We seek the thickness of a film with (100) faces for which the electron affinity of GeO2 (rutile) equals 6.424 eV within 0.010 eV. The calculations are done with PBE+D3 using CP2K 2026.2. The atomic positions and cell shapes were taken from a prior PBEsol relaxation. Runs were possible only at the settings 6.6, 8.9, 11.1 and 13.3 Å.

The first run, at 11.1 Å, gives 6.353 eV. The result is below the target. With only one point, the direction is unknown. A run at 8.9 Å gives 6.263 eV.

That step led away from the target. So the next setting is 13.3 Å, in the opposite direction. The result is 6.419 eV. The tolerance is met, and the search stops after three runs.